What biaxial strain in the (001) plane brings the volume per atom of ThPd (Pnma) to 23.68 Å³, within 0.01 Å³? This was settled by calculations with PBEsol, using the unnamed plane-wave code. Calculations are restricted to the settings 0, +0.5, +1 and +1.5 %, and no others can be run.

The search was started at 0 %, where 23.54 Å³ was obtained. The run so far gave a value that is too low, and stretching a crystal usually gives it more volume. This points towards +0.5 %, which was run next and gave 23.61 Å³. A straight line through the last two results gives about +1.00 % for the target. The nearest available setting is +1 %, which gave 23.68 Å³. The target of 23.68 Å³ is met within the tolerance, so no further runs were needed.